This part of the data set asks at which biaxial strain in the (0001) plane the mean nearest-neighbour distance of AlNi (R-3m) reaches 2.488 Å, within 0.001 Å. The answer comes from calculations with PBEsol in Quantum ESPRESSO. Calculations exist at 0, +1.5, +3 and +4.5 %. Settings in between were not run.

At 0 %, the first calculation gives 2.483 Å.

Because stretching a crystal usually moves its atoms apart, a value that is too low tells us which side to search next. The next setting is +3 %, with a result of 2.488 Å. The result is within the tolerance, so the search stops here.